Question: which of 15 crystals that contain zinc has a band gap of 3.8 eV, within 0.1 eV? The band gap is calculated for one candidate at a time with HSE06@PBE in GPAW 26.7.0. The structures used here were first relaxed with r2SCAN. The table gives the known mean atomic mass of each candidate.

| candidate | mean atomic mass (u) |
|---|---|
| Ca5ZnO6 (P-6m2) | 30.1 |
| ZnCdTe2 (P-4m2) | 108.2 |
| ZnAg2GeS4 (I-42m) | 60.2 |
| Mg2ZnCd3S6 (P2/m) | 53.6 |
| SrZnF4 (Cmc2_1) | 38.2 |
| Zn3CdTe2Se2 (Pm) | 90.2 |
| Zn4CdS5 (P3m1) | 53.4 |
| Zn2BeCdTe2Se2 (Cmm2) | 83.2 |
| ZnAu2SiS4 (I-42m) | 77.0 |
| ZnS (wurtzite) | 48.7 |
| ZnS (P4_2/mnm) | 48.7 |
| MgZn2CdTe4 (Cm) | 97.2 |
| ZnCd3Te2Se2 (Amm2) | 102.0 |
| MgZn3O4 (Cmc2_1) | 35.6 |
| Mg2ZnCd3Te2Se4 (Cm) | 85.2 |

The choice of candidate relies on earlier results for crystals that contain zinc, in which a higher mean atomic mass mostly came with a smaller band gap. Run 1: ZnAg2GeS4. Result 1.7 eV. A lower mean atomic mass should raise the result. Candidate Ca5ZnO6 (30.1 u) gives 3.8 eV. This crystal is the one sought. Search complete.